The target is a formation energy of -2.2100 eV/atom, with a tolerance of 0.1000 eV/atom. The candidates are 11 crystals that contain aluminium. The formation energy comes from PBEsol calculations in Quantum ESPRESSO, one crystal at a time. The volumes per atom of the candidates come from earlier calculations. They are as follows.

| candidate | structure | volume per atom (Å³) |
|---|---|---|
| LiZnAlF6 | P312 | 10.06 |
| ScAlN2 | Imma | 9.83 |
| Al2SeS | Pmn2_1 | 24.16 |
| AlGa3As2P2 | P3m1 | 21.44 |
| AlSbAsN | R3m | 20.14 |
| AlGa3O6 | R32 | 9.45 |
| ScTaAl2 | Pmn2_1 | 18.28 |
| Zn3AlGaN4 | Cc | 14.15 |
| YAlO3 | R-3c | 10.07 |
| AlAgS2 | I-42d | 20.68 |
| Al2AsP | I-42d | 21.61 |

Earlier results for crystals that contain aluminium show that a larger volume per atom mostly goes with a higher formation energy. This guides the choice of candidates.

1. First candidate: Al2AsP, with a formation energy of -0.5055 eV/atom.
2. Too high. Zn3AlGaN4 is chosen next for its smaller volume per atom of 14.15 Å³. The result is -0.3587 eV/atom.
3. The result for Zn3AlGaN4 moved away from the target, against the rule of thumb. The volume per atom is not all that counts. We're above the target, so we pick AlGa3O6, whose volume per atom of 9.45 Å³ is smaller. That gives -2.2154 eV/atom.

This crystal is the one sought. The search ends.